For Sc2Al2InN5 (R-3m), I need the strain along [0001] under uniaxial stress that brings the minimum direct gap to 2.29 eV, within 0.01 eV. The runs use PBE in SIESTA. Only -1, 0, +1 and +2 % can be computed, so I stay with those.

I begin with −1 % and get 2.45 eV. Since the first run sat at an extreme setting and gave too high a value, only one direction is left to search. The next run used 0 %. It gave 2.37 eV. Drawing a straight line through the last two results, I expect the target at about +1.0 %. At +1 %, the nearest setting, the result is 2.29 eV. That meets the target of 2.29 eV, and I end the search.

All runs described above are listed below in the order I made them.

```json
[
  {"strain (%)": -1, "minimum direct gap (eV)": 2.45},
  {"strain (%)": 0, "minimum direct gap (eV)": 2.37},
  {"strain (%)": 1, "minimum direct gap (eV)": 2.29}
]
```